**Biaxial strain in the (001) plane needed for a chosen volume per atom in CaF2 (rutile)**

We look for the biaxial strain in the (001) plane at which CaF2 (rutile) has a volume per atom of 16.47 Å³. A deviation of up to 0.04 Å³ is accepted. Each run is a PET-MAD-S 1.6+D3(BJ) calculation with UPET 0.3.1. The list of possible settings is fixed: 0, +1.2, +2.4 and +3.6 %. Runs at other settings are not possible.

Run 1 is at 0 % and gives 15.77 Å³.

The search stands at a value that is too low. It is known that stretching a crystal usually gives it more volume. Following that, the next setting is +1.2 %. It gives 16.01 Å³.

A straight line through the last two runs reaches the target at about +3.5 %. The nearest available setting is +3.6 %, which gives 16.48 Å³.

This value is close enough to the target of 16.47 Å³. The search took three runs.

The table below lists every run described above, in the order it was made.

```
strain (%)  volume per atom (Å³)
0                          15.77
1.2                        16.01
3.6                        16.48
```